Selection among elemental crystals by bulk modulus

Problem: from 12 elemental crystals, find a crystal with a bulk modulus of 66.27 GPa (tolerance 5.00 GPa). The bulk modulus is computed with MACE-MPA-0 in MACE 0.3.16 for one candidate at a time. Earlier calculations give the following values of mean nearest-neighbour distance for the candidates.

```
candidate  structure  mean nearest-neighbour distance (Å)
Mg               fcc                                 3.19
Sr               bcc                                 4.13
C            diamond                                 1.55
Au               hcp                                 2.94
Na               hcp                                 3.72
Mg               hcp                                 3.18
Sr               fcc                                 4.26
Sc               hcp                                 3.19
Cu               hcp                                 2.57
Ge          P4_32_12                                 2.52
Pd               fcc                                 2.80
Sb               bcc                                 3.27
```

For elemental crystals, earlier results suggest that a larger mean nearest-neighbour distance usually comes with a lower bulk modulus, so the choice follows that trend.

1. For Na, chosen first, the result is 7.85 GPa.
2. A candidate with a smaller mean nearest-neighbour distance should bring the value up. The next one is Sb, whose mean nearest-neighbour distance is 3.27 Å, and it gives 64.42 GPa.

Since this value is within the tolerance of the target, the crystal is the one sought, found after two runs.